## Worked example: the share of Zn replaced by Ga at which Zn4Te3Se (Amm2) reaches a given lattice parameter a

For Zn4Te3Se (Amm2) we seek the share of Zn replaced by Ga that brings its lattice parameter a to 4.2327 Å, allowing a tolerance of 0.0020 Å. The calculations are run with PBEsol in VASP. We are restricted to the settings 0, 6.25, 12.5 and 25 %, since runs are possible at these and at no others.

We begin at 25 % and obtain 4.2472 Å. The opening run, at an extreme setting, gave too high a value. That leaves settings on a single side. Next is 6.25 %, with a result of 4.2290 Å.

The straight line through the last pair of points crosses the target at about 10.1 %, so the next run is at 12.5 %, the nearest setting. It yields 4.2386 Å. The neighbouring settings 6.25 % and 12.5 % give results on either side of the target of 4.2327 Å, and neither is within the tolerance. Of the two, 6.25 % comes closer, with 4.2290 Å. If the result varied linearly between them, the target would be reached at about 8.7 %.